### Density of GaIn3N4 (Cm) as a function of share of In replaced by Al

The density of GaIn3N4 (Cm) was to be brought to 5.0 g/cm³, within 0.1 g/cm³, by choice of the share of In replaced by Al. The runs used PBE in the unnamed code. No runs were possible between or beyond the listed settings, which were 0, 33.3, 66.7 and 100 %.

A first run at 33.3 % gave 5.9 g/cm³.
Too high so far. One run alone could not show the direction, and a second was made at 66.7 %, with 5.0 g/cm³.
The value lay within the tolerance, which ended the search.